Finding the biaxial strain in the (110) plane that gives Al2CdS4 (I-4) a target density

For Al2CdS4 (I-4), the density should come to 3.118 g/cm³, within 0.006 g/cm³. Calculations with PBEsol in Quantum ESPRESSO determine the biaxial strain in the (110) plane needed. Calculations are available only at the following settings: -1, 0, +1 and +2 %.

Starting at 0 %, the run gives 3.160 g/cm³. So far the result is too high. It is known that stretching a crystal usually lowers its density. The search therefore continues with +2 % and obtains 3.074 g/cm³. From the last two runs, a linear estimate gives about +1.0 %. The closest available setting, +1 %, yields 3.116 g/cm³. The search is complete, since the result now meets the target of 3.118 g/cm³ within the tolerance. It used three runs.